# Finding the number of layers that gives SnSeS (P3m1) a chosen minimum direct gap

Using GLLB-SC in GPAW, we search for the number of layers at which the minimum direct gap of SnSeS (P3m1) comes to 2.21 eV, allowing a deviation of 0.02 eV. A relaxation with PBE+D3(BJ) precedes these calculations and fixes the crystal structures. We can run the calculation only at 1, 2, 3 and 4 layers.

We begin at 2 layers and obtain 1.92 eV.

Too low a value and only one run leave the direction open. A second calculation at 1 layer returns 2.21 eV. The result is close enough to the target of 2.21 eV, so no further run is needed.